For Ge2As2Te5 (P-3m1), the biaxial strain in the (10-10) plane is varied until the minimum direct gap comes to 0.44 eV within 0.01 eV, with each run calculated by HLE16 in VASP. All structures come from an earlier relaxation with r2SCAN+rVV10. Runs are possible only at the following settings: -2.4, -1.6, -0.8 and 0 %.

At 0 %, the first result is 0.55 eV. Starting from an end setting gave a result that is too high. The search therefore proceeds in the one direction left open, to -0.8 %, where the result is 0.52 eV.

The linear estimate through the last two points is about -2.93 %. At -2.4 %, the nearest setting available, the result is 0.32 eV. A straight line through the last two runs reaches the target at about -1.44 %. The nearest available setting is -1.6 %, which gives 0.44 eV. That is close enough to 0.44 eV, and the search stops after four runs.

Below, the runs described in this report are given in the order in which they were performed.

| strain (%) | minimum direct gap (eV) |
|---|---|
| 0 | 0.55 |
| -0.8 | 0.52 |
| -2.4 | 0.32 |
| -1.6 | 0.44 |